# On the strain along [0001] under uniaxial stress required for a given band gap of GaBP2 (R3m)

For GaBP2 (R3m), the strain along [0001] under uniaxial stress is sought at which the band gap equals 0.362 eV within a tolerance of 0.006 eV. The calculations are done with PBEsol in VASP. Only the settings -1, -0.5, 0, +0.5 and +1 % are available for the runs.

The first run, at +1 %, gives 0.235 eV. The first run, at the extreme setting, gave a value that was too low, which leaves only one direction open. The run at +0.5 % comes next and yields 0.269 eV. A straight line through the last two runs reaches the target at about -0.87 %. The nearest available setting is -1 %, which gives 0.361 eV. This lies within the tolerance of the target value, and no further runs are needed.

The runs described above are listed in the table below, in the order in which they were carried out.

```
strain (%)  band gap (eV)
1                   0.235
0.5                 0.269
-1                  0.361
```